We want to find, among 11 crystals of space group P3m1, one whose density of states near the Fermi level is 0.169 states/eV per atom to within 0.030 states/eV per atom. Each candidate is calculated in turn with WC in GPAW 26.7.0. Earlier calculations provide the volume per atom of each candidate, and we list these values here.

| candidate | volume per atom (Å³) |
|---|---|
| GeSn2Pb | 32.90 |
| RhPbAsP | 23.26 |
| WSiC2 | 11.56 |
| GaIn2Sb3 | 32.36 |
| SiSn | 26.71 |
| HfTaC | 14.73 |
| ZrTaC | 14.98 |
| AlGa2SbN2 | 16.04 |
| SiC | 10.50 |
| TiTaC | 13.21 |
| GaBSbN | 15.04 |

Earlier results for crystals of space group P3m1 show that those with a larger volume per atom mostly have a lower density of states near the Fermi level. This guides the choice of the next candidate.

A first calculation for AlGa2SbN2 yields a density of states near the Fermi level of 0.236 states/eV per atom.

Since the result is too high, we move to SiSn, whose volume per atom of 26.71 Å³ is larger. Its result is 0.178 states/eV per atom.

It matches the target of 0.169 states/eV per atom, and the search stops with this crystal.